Selecting a crystal with a prescribed band gap from crystals of space group I-4

The task is to identify which of 12 crystals of space group I-4 reaches a band gap of 0.8 eV within 0.1 eV. Calculations with r2SCAN in the unnamed plane-wave code treat one candidate at a time. For each candidate, the mean nearest-neighbour distance is known from earlier calculations and is given below.

| candidate | mean nearest-neighbour distance (Å) |
|---|---|
| AlGaAu2S4 | 2.3312 |
| MgCdSn2P4 | 2.5311 |
| BeSO4 | 1.4972 |
| InTlTeS4 | 2.5406 |
| MgCdGe2P4 | 2.3884 |
| GaAg2BSe4 | 2.2672 |
| Mg4BeSe5 | 2.4139 |
| MgAg2GeSe4 | 2.4726 |
| ZnAu2SiSe4 | 2.4014 |
| SnSiO4 | 1.6754 |
| AlInAg2Te4 | 2.7000 |
| MgCdPb2P4 | 2.5684 |

Among crystals of space group I-4, a larger mean nearest-neighbour distance mostly goes with a smaller value of band gap, according to earlier results. The search makes use of this. The calculation for ZnAu2SiSe4, taken first, yields 0.3 eV. Because the result is too low, AlGaAu2S4 is calculated next. Its mean nearest-neighbour distance of 2.3312 Å is smaller, and it yields 0.8 eV. With this result the search for a crystal matching 0.8 eV is complete.